Among 11 elemental crystals, one with a linear thermal expansion coefficient at 300 K of 5.34 ×10⁻⁶/K within 0.60 ×10⁻⁶/K is searched for. Each candidate is calculated in turn with LDA using VASP.

For each candidate, the Debye temperature from previous calculations is shown in the table below.

```
candidate  elastic Debye temperature (K)
Tc (fcc)                           498.7
Pb (fcc)                           116.6
Y (fcc)                            249.1
Cu (fcc)                           384.8
Rh (fcc)                           527.3
Mn (fcc)                           621.9
Ag (fcc)                           246.0
Pb (hcp)                           118.7
Ru (hcp)                           581.5
Y (hcp)                            242.4
Au (fcc)                           149.6
```

Among elemental crystals, a higher Debye temperature has mostly been found together with a smaller linear thermal expansion coefficient at 300 K in earlier calculations, and the search is guided accordingly.

A linear thermal expansion coefficient at 300 K of 13.45 ×10⁻⁶/K is obtained for Au, the first candidate. The result is too high. Tc, whose Debye temperature is higher at 498.7 K, follows and gives 7.75 ×10⁻⁶/K. This is too high, so a crystal with a higher Debye temperature is taken next: Ru, with 581.5 K. It gives 5.53 ×10⁻⁶/K. The search among the crystals ends here, since this one fulfils the condition.